Calculations with MACE-MPA-0 in MACE 0.3.16 were used to find the pressure at which FeReAs (P-62m) attains a lattice parameter c of 3.880 Å, within 0.002 Å. Only the values 0, 2.5, 5, 7.5 and 10 GPa can be sampled in the calculations.

The first run, at 2.5 GPa, gave 3.912 Å.
The result up to this point was too high. This, together with the fact that pressure usually shortens the lattice parameters, led to 7.5 GPa being calculated next, and 3.892 Å was obtained.
According to a straight line through the two latest results, the target lies at about 10.5 GPa. At 10 GPa, the nearest possible setting, 3.881 Å was obtained.
This meets the target of 3.880 Å: at 10 GPa, 3.881 Å is obtained. The search required three runs.

The runs described above are listed in the following table in the order in which they were performed.

| pressure (GPa) | c (Å) |
|---|---|
| 2.5 | 3.912 |
| 7.5 | 3.892 |
| 10 | 3.881 |